Our task is to find, among 12 crystals of space group Cm that contain oxygen, a crystal with a band gap of 1.65 eV, within 0.10 eV. Each candidate gets its own LDA calculation in CP2K. We take the crystal structures as relaxed beforehand with PBEsol, and compute everything here on top of them. For each candidate, the mean atomic mass is already known. Here it is:

```
candidate	mean atomic mass (u)
In2Cd3GeO8	54.82
Sc2AlGaSiO8	26.36
Y2VGaO7	37.32
ZnCd3Hg2O6	74.98
Mg3CdO4	31.17
LaAs3O8	40.97
CdH2O2	29.28
GaPN2O	28.94
LaY3O6	50.16
AlIn3O6	46.74
LaSb3O8	52.68
Mg3Zn2CdO6	34.34
```

For crystals of space group Cm that contain oxygen, earlier results tell us something useful: when the mean atomic mass is higher, the band gap is mostly smaller. So we let the mean atomic mass steer the search. Our first calculation, for ZnCd3Hg2O6, gives a band gap of 0.00 eV. Too low. We move to a lower mean atomic mass and take LaSb3O8, whose mean atomic mass is 52.68 u. It gives 1.31 eV. We take a linear estimate through the last two results: a mean atomic mass of about 46.89 u. The best match left is AlIn3O6, at 46.74 u, which gives 1.44 eV. Fitting a straight line to the last two results, we land at a mean atomic mass of roughly 37.14 u. Among those left, Y2VGaO7 is closest with 37.32 u, and it gives 2.90 eV. A straight line through the last two results aims at a mean atomic mass near 45.39 u. So we run LaAs3O8, whose mean atomic mass of 40.97 u is the closest left, and get 1.70 eV. That is the one we want, so we stop the search after five runs.